Calculations with PBEsol in VASP were used to find the biaxial strain in the (001) plane at which Ga2InP3 (Imm2) has a minimum direct gap of 1.199 eV, within 0.008 eV. Only -2, -1, 0, +1 and +2 % are available as settings for these runs.

A first run was made at 0 % and gave 1.214 eV. Too high a value was obtained, and one run does not show which way to go. A second run at −1 % gave 1.248 eV. The direction was wrong, so the search turned to the other side, to +1 %, which gave 1.175 eV. No setting was found that meets the tolerance. The target of 1.199 eV lies between the results for the neighbouring settings 0 % and +1 %, but neither is close enough. The closest is 0 %, with 1.214 eV. A straight line between the two results reaches the target at about +0.4 %.

All runs described above are listed below in the order in which they were made.

```
strain (%)  minimum direct gap (eV)
0                             1.214
−1                            1.248
1                             1.175
```